## Adjusting biaxial strain in the (001) plane to reach a target mean nearest-neighbour distance for ScIn3N4 (Cm)

The aim is to find the biaxial strain in the (001) plane at which the mean nearest-neighbour distance of ScIn3N4 (Cm) reaches 2.1357 Å, within 0.0007 Å. This is determined with PBEsol calculations in VASP. Runs are available at 0, +0.8, +1.6 and +2.4 % and at no intermediate or further settings.

Starting at +0.8 %, the calculated value is 2.1309 Å. The result so far is too low. Since stretching a crystal usually moves its atoms apart, the next run used +1.6 %, which gave 2.1355 Å. The result is within the tolerance, which ends the search. In total, two runs were needed.